You wanted to know which of the 14 crystals that contain iodine has a maximum zone-centre phonon frequency without LO shift of 333 cm⁻¹, within 30 cm⁻¹. Since the maximum zone-centre phonon frequency without LO shift has to be calculated for one candidate at a time, I ran them one after another with SevenNet-l3i5+D3(BJ) in SevenNet.

For each candidate, the mean nearest-neighbour distance is known from earlier calculations. Here they are:

| candidate | structure | mean nearest-neighbour distance (Å) |
|---|---|---|
| Na2InH4IO4 | P4/nmm | 1.4455 |
| Mg2PI | R3m | 2.5187 |
| SiI3 | C2/m | 2.4272 |
| K2CdI2F2 | P4/mmm | 2.6658 |
| Sn2I3Br | P3m1 | 3.1181 |
| RbNaI2O8 | R-3m | 1.9396 |
| MgI2 | R-3m | 2.9158 |
| LiYI2F2 | R3m | 2.5031 |
| ZrHfI4Cl4 | P2 | 2.5676 |
| MgHgI4 | P-4m2 | 2.7903 |
| HgIF | P-4m2 | 2.5391 |
| CdPb2I6 | P3m1 | 3.1617 |
| YTaIBr7 | P1 | 2.5807 |
| ZnB2I8 | P-3m1 | 2.2962 |

The choice was guided by earlier results for crystals that contain iodine, where those with a larger mean nearest-neighbour distance mostly have a lower maximum zone-centre phonon frequency without LO shift. I started with YTaIBr7, whose maximum zone-centre phonon frequency without LO shift came out at 253 cm⁻¹. The value fell short, so I went on to HgIF, whose mean nearest-neighbour distance of 2.5391 Å is smaller. It came out at 354 cm⁻¹. That makes this crystal the one being looked for, and the search stops here.